We searched for the biaxial strain in the (001) plane that brought the volume per atom of TiSiGe (F222) to 14.89 Å³, within 0.02 Å³, using MACE-MPA-0 calculations performed with MACE. The grid of settings comprised -1, -0.5, 0, +0.5 and +1 % only.

A first calculation was made at -0.5 % and gave 14.94 Å³. The run so far had given a value that was too high. The next setting, -1 %, was taken on the side indicated because stretching a crystal usually gives it more volume. It yielded 14.83 Å³. No setting met the tolerance. The target of 14.89 Å³ lay between the results for -1 % and -0.5 %, which are neighbouring settings, but neither result was close enough. The closer one was -0.5 %, with 14.94 Å³. Linear interpolation between the two results placed the target at about -0.73 %.